I search 13 crystals of three elements for a minimum direct gap of 1.181 eV, within 0.070 eV. Each candidate gets its own AM05 calculation in SIESTA 5.4.2. From earlier calculations, the candidates have the following values of formation energy.

```
candidate           formation energy (eV/atom)
Cs5Sr2Sb3 (I4/mmm)                       -0.72
K4HgP2 (R-3m)                            -0.43
CdSn3O4 (P3m1)                           -1.09
ZnCdTe2 (R3m)                            -0.30
AgPbI3 (Cmcm)                            -0.61
LiBiF6 (R-3)                             -2.20
HfSiO4 (Cmmm)                            -3.03
ZrSiO4 (F-43m)                           -2.92
Cu2PbS2 (I4/mmm)                         -0.25
ZnPbTe2 (R3m)                            -0.18
SrSnO3 (I4/mcm)                          -2.32
ZnPbTe2 (P6_3mc)                         -0.18
MgZnTe2 (R3m)                            -0.52
```

I let earlier results for crystals of three elements guide the choice. In those, the minimum direct gap is mostly smaller where the formation energy is higher.

The first candidate is ZnCdTe2, with a minimum direct gap of 0.848 eV.

Too low, so I move to a lower formation energy. MgZnTe2 has -0.52 eV/atom and comes out at 1.456 eV.

The linear estimate from the last two results points to a formation energy of about -0.42 eV/atom. K4HgP2 is nearest among those left, with -0.43 eV/atom, and comes out at 1.210 eV.

That is within the tolerance, so this is the crystal the search was for.